Goal: the biaxial strain in the (010) plane at which the density of CuAg5Sn2 (Immm) reaches 8.524 g/cm³, within 0.009 g/cm³. Calculations with PBE in the unnamed code answer this. Calculations can be run at 0, +0.8, +1.6 and +2.4 % and at no other settings.

At 0 %, the first run gives 8.693 g/cm³. The value so far is too high. Since stretching a crystal usually lowers its density, the next run used +0.8 %, which gave 8.629 g/cm³. The last two runs, joined by a straight line, point to about +2.11 %. The nearest setting available is +2.4 %, which gives 8.518 g/cm³. The result meets the target of 8.524 g/cm³ within tolerance, and the search is complete.